## A target formation energy among crystals that contain cadmium

Among 12 crystals that contain cadmium, which has a formation energy of -1.6033 eV/atom? We accept a deviation of 0.0900 eV/atom. The formation energy comes from PBEsol calculations in GPAW, one candidate at a time. The table gives the known mean atomic mass of each candidate.

```
candidate               mean atomic mass (u)
GaIn3Cd2S8 (C2)                           64
MgZnCdO3 (P3m1)                           42
MgCd3Te4 (Cm)                            109
Mg3CdF8 (Amm2)                            28
Ba2Ca2CdPd3O8 (P4/mmm)                    57
Cd4TeSeS2 (I-4)                           90
Mg2Cd (antifluorite)                      54
Cd4AuRh (I422)                           125
Ti2ZnCdO6 (R3)                            37
SrCaCd4P4 (C2/m)                          70
MgCdSe2 (P3m1)                            74
CdBiS2Cl (Pnma)                           84
```

Earlier results for crystals that contain cadmium link the two properties: a higher mean atomic mass usually means a higher formation energy. We use this to choose.

First comes Cd4TeSeS2, with a result of -0.5423 eV/atom.

This lies above the target. We move to a lower mean atomic mass and pick Ba2Ca2CdPd3O8 (57 u). It gives -1.6330 eV/atom.

So this crystal is the one. The search took two runs.